Screening crystals that contain indium for a target elastic constant C44

The target is an elastic constant C44 of 16.7 GPa, within 3.0 GPa. There are 10 crystals that contain indium to choose from. Each is calculated in turn with r2SCAN in the unnamed plane-wave code. For each candidate, earlier calculations provide the mean nearest-neighbour distance. These values are given in the table.

```
candidate   structure  mean nearest-neighbour distance (Å)
Cs2ScInBr6      Fm-3m                               2.9860
Y3Sc2InN6        P3m1                               2.3432
GaInTe3           R32                               2.8548
Mg3ZnIn2        P-62m                               2.9825
Li2ScInO4       I-4m2                               2.1285
Ti2InB       P6_3/mmc                               2.4159
In4As3P         P-43m                               2.6017
ThInTe         P4/nmm                               3.1659
GaInSe3           R32                               2.6223
In2Au       CdI2 type                               2.8272
```

Among crystals that contain indium, a larger mean nearest-neighbour distance mostly goes with a lower elastic constant C44. This follows from earlier results and guides the search.

We start with In4As3P, which gives 40.0 GPa. The result is above the target. The next choice is In2Au, with a larger mean nearest-neighbour distance of 2.8272 Å. It gives 15.4 GPa. This crystal meets the target. The search took two runs.